This search seeks the biaxial strain in the (001) plane at which the volume per atom of CoNi2Si6 (Immm) equals 13.024 Å³ within 0.010 Å³, computed with MACE-MPA-0 in MACE. The accessible settings are restricted to -1.5, -1, -0.5 and 0 %.

The first run, at 0 %, gives 13.227 Å³.
The current value is too high, and stretching a crystal usually gives it more volume. The search therefore moves to -1 %, with 13.092 Å³.
Linear estimation puts the target at about -1.50 %. The nearest setting available is -1.5 %, giving 13.026 Å³.
This meets the target of 13.024 Å³ within tolerance, ending the search after three runs.